**Finding the biaxial strain in the (001) plane that gives BaSn2PbO6 (Amm2) a chosen band gap**

At which biaxial strain in the (001) plane does BaSn2PbO6 (Amm2) have a band gap of 0.778 eV, within 0.020 eV? Calculations with PW91 in FLEUR provide the answer. The crystal structures used here had been relaxed beforehand with PBE. We cannot choose the setting freely, because runs are possible only at -1.6, -0.8, 0, +0.8 and +1.6 %.

We start at 0 % and obtain 0.655 eV.

Too low, then. To learn which way to go, a second run is made at −1.6 %, and it gives 0.878 eV.

A linear estimate based on the last two runs places the target at roughly −0.88 %. At −0.8 %, the closest setting we can use, the result is 0.768 eV.

This agrees with the target within the tolerance, which concludes the search.

The runs described above are listed in the next table in the order in which they were made.

```
strain (%)	band gap (eV)
0	0.655
-1.6	0.878
-0.8	0.768
```